W4Si3Ge5 (Imm2): pressure required for a given lattice parameter b

The pressure at which the lattice parameter b of W4Si3Ge5 (Imm2) equals 9.29 Å, to within 0.01 Å, is found by calculations in the unnamed plane-wave code with r2SCAN. The set of settings for which results can be obtained is limited to 0, 5, 10 and 15 GPa.

The search begins at 10 GPa, where the value is 9.14 Å. The current result is too low. It is known that pressure usually shortens the lattice parameters. The search therefore moves to 5 GPa, which yields 9.21 Å.

The linear estimate from the last two runs is about -0.7 GPa. The next run is at the nearest setting, 0 GPa, and gives 9.29 Å. The result lies within the tolerance, and the search stops here, after three runs.